Which of the 9 crystals of four elements reaches an effective electron mass of 0.20 mₑ, within 0.01 mₑ? We answer this by calculating candidates one at a time with PBEsol+D3 in GPAW. The crystal structures were relaxed beforehand with PBEsol, a different method from the one used for these values.

Earlier calculations already give the minimum direct gap for every candidate. These values are collected here.

| candidate | minimum direct gap (eV) |
|---|---|
| Na2ZnGeO4 (C222_1) | 2.754 |
| NaCuH2O2 (C2) | 2.291 |
| RbLaSn2O6 (P4/mmm) | 1.849 |
| Al2InAsP2 (P3m1) | 1.606 |
| Al2GaInN4 (P3m1) | 1.232 |
| MgZnHgTe3 (Imm2) | 0.691 |
| Zn3PbSe2S2 (Cmm2) | 1.542 |
| Cs2Pb2Br3Cl3 (P-4m2) | 1.554 |
| Rb2InAgF6 (Fm-3m) | 1.526 |

Within crystals of four elements, earlier results link a larger minimum direct gap to a larger effective electron mass in most cases. This relation shapes the choice of candidates.

Our first calculation was for Al2InAsP2. Its effective electron mass is 0.34 mₑ.

Too high. We therefore moved to a smaller minimum direct gap and took Rb2InAgF6, with 1.526 eV. It yields 0.45 mₑ.

The result for Rb2InAgF6 moved away from the target, against the rule of thumb, so the minimum direct gap is not all that counts. Since the value is too high, we picked Al2GaInN4, which has a smaller minimum direct gap of 1.232 eV. The result is 0.20 mₑ.

With this value inside the tolerance, the search is complete and this crystal is the answer.